Screening crystals that contain iridium for a chosen mean nearest-neighbour distance

Here the question was which of 15 crystals that contain iridium reaches a mean nearest-neighbour distance of 2.6582 Å, to within 0.0200 Å. The candidates were done one after another with r2SCAN in the unnamed code. The table below gives the mean atomic mass of each candidate, which was known in advance.

```
candidate          mean atomic mass (u)
K2IrMoO6 (P4/mmm)                  46.2
TiAgIrRu (P3m1)                   112.3
LiCoIrSi (F-43m)                   71.5
Ir2SiGe (Pmm2)                    121.3
NiIr2RuSi8 (P2/m)                  64.1
Co3IrSi8 (C2/m)                    49.5
Co3Ir2Si10 (R-3m)                  56.1
NiIr2Si6 (I4/mmm)                  68.0
TaNi6Ir2Si3 (Pm)                   83.5
ZrMnIrGe (F-43m)                  102.8
TiIrRuW (P4mm)                    131.2
Ni2Ir3Ru (P3m1)                   132.5
Ni3IrSi4 (Pmc2_1)                  60.1
Cu6RhIr (P-6m2)                    84.6
Al6RhIr (P-6m2)                    57.1
```

Among crystals that contain iridium, a higher mean atomic mass has mostly gone with a larger mean nearest-neighbour distance in earlier results. I used that to guide the choice.

Starting with Co3Ir2Si10, the calculated mean nearest-neighbour distance is 2.3225 Å. The value is too low. Going to a higher mean atomic mass leads to TiAgIrRu at 112.3 u, which gives 2.6869 Å. Drawing a straight line through the last two points, the target should lie near a mean atomic mass of 107.9 u. The closest remaining candidate is ZrMnIrGe at 102.8 u, which gives 2.6822 Å. From a linear estimate based on the last two results, a mean atomic mass of about 54.3 u is needed. Among the remaining crystals Al6RhIr, at 57.1 u, is nearest to that. It gives 2.6673 Å. That is close enough to 2.6582 Å, so the search stops with this crystal.